# A crystal with a chosen maximum zone-centre phonon frequency without LO shift among crystals of space group C2/c

Task: among 14 crystals of space group C2/c, find one with a maximum zone-centre phonon frequency without LO shift of 654 cm⁻¹, within 20 cm⁻¹. Method: r2SCAN. Program: the unnamed code. One candidate per run. The volume per atom of every candidate is known from earlier calculations:

| candidate | volume per atom (Å³) |
|---|---|
| NaBiO2 | 15.5 |
| Ta2S5 | 21.9 |
| ThTi2O6 | 12.2 |
| Sr3Si2As4 | 27.1 |
| Nb2S5 | 23.0 |
| LaBiO4 | 14.9 |
| Sc2InN3 | 11.8 |
| Sr3Si2Sb4 | 32.9 |
| KAgSiO3 | 14.0 |
| YBiO4 | 13.2 |
| Sc2GaN3 | 10.8 |
| Ge2SnO6 | 13.3 |
| AsO2 | 10.4 |
| Sc2AlN3 | 10.4 |

Earlier results for crystals of space group C2/c show a trend. Those with a larger volume per atom mostly have a lower maximum zone-centre phonon frequency without LO shift. This guides the choice of candidates. First candidate: AsO2. Its maximum zone-centre phonon frequency without LO shift comes out at 819 cm⁻¹. This is too high. The next choice is NaBiO2, whose volume per atom is larger, at 15.5 Å³. It gives 495 cm⁻¹. A straight line through the last two results puts the target at a volume per atom of about 13.0 Å³. Of the candidates left, YBiO4 comes nearest with 13.2 Å³, and it gives 641 cm⁻¹. This crystal is the one sought. The search ends.